The density of RbClO4 (F-43m) is calculated at several values of biaxial strain in the (001) plane with PBE in Quantum ESPRESSO 7.5, until it reaches 2.52 g/cm³ to within 0.01 g/cm³. Results can only be obtained for -1.2, 0, +1.2 and +2.4 %.

The initial calculation, at -1.2 %, returns 2.59 g/cm³. At this stage the result is too high. It is known that stretching a crystal usually lowers its density, so the search moved to 0 %, which gave 2.56 g/cm³. The last two runs, joined by a straight line, reach the target at approximately +1.6 %. The next run is therefore at +1.2 %, which gives 2.52 g/cm³. The result is within the tolerance, and no further runs are needed.

For reference, the runs are summarised here in the sequence in which they were made.

| strain (%) | density (g/cm³) |
|---|---|
| -1.2 | 2.59 |
| 0 | 2.56 |
| 1.2 | 2.52 |